The strain along [010] under uniaxial stress at which PtSnTe4 (P2/m) has a transverse strain of -0.65 % (tolerance 0.07 %) is determined from a series of PBE+D3(BJ) calculations with VASP. Calculations are available only at -2, -1, +1 and +2 %.

An initial calculation at -1 % gives 0.35 %. It is known that a crystal that is stretched in one direction usually shrinks across it. As the value so far is too high, the search continued with +2 %. The result was -0.68 %.

This is within the tolerance of the target, and the search ends. Interpolation between the runs puts the exact value of -0.65 % at about +1.91 %.